## Finding the biaxial strain in the (0001) plane at which Ti5V2C2N5 (R3m) reaches the wanted volume per atom

The task is to find the biaxial strain in the (0001) plane giving Ti5V2C2N5 (R3m) a volume per atom of 9.35 Å³, to within 0.03 Å³. Runs are done with PET-OMAD-S in UPET 0.3.1. Calculations can be run at -3, -1.5, 0, +1.5 and +3 % and at no other settings.

Run 1 at -1.5 % gives 9.01 Å³.

It is known that stretching a crystal usually gives it more volume. With the value too low, the next setting is +1.5 %, and it gives 9.34 Å³. The target, 9.35 Å³, is met within tolerance. Search complete.